# Picking a crystal by elastic constant C11 among crystals with the zinc-blende structure

Which of 10 crystals with the zinc-blende structure has an elastic constant C11 of 105 GPa, within 8 GPa? The elastic constant C11 is calculated with SevenNet-0 in SevenNet 0.13.0, one candidate at a time.

The table below lists the volume per atom of every candidate, taken from earlier calculations.

```
candidate  volume per atom (Å³)
ScN                       14.68
GeSn                      30.00
AlP                       20.84
BP                        11.64
GaP                       20.88
GaN                       11.74
ZnTe                      29.57
HgS                       27.14
InGe                      30.26
CdO                       17.05
```

In earlier results for crystals with the zinc-blende structure, crystals with a larger volume per atom mostly show a lower elastic constant C11. That is the rule used here to select candidates.

The first candidate is BP, with an elastic constant C11 of 248 GPa. Since the result is too high, we pick a crystal with a larger volume per atom, namely HgS (27.14 Å³), and get 51 GPa. A straight line through the last two results puts the target at a volume per atom of about 22.89 Å³. Among the candidates left, GaP comes nearest (20.88 Å³), and it gives 100 GPa. That is within the tolerance, so this crystal is the answer, found after three runs.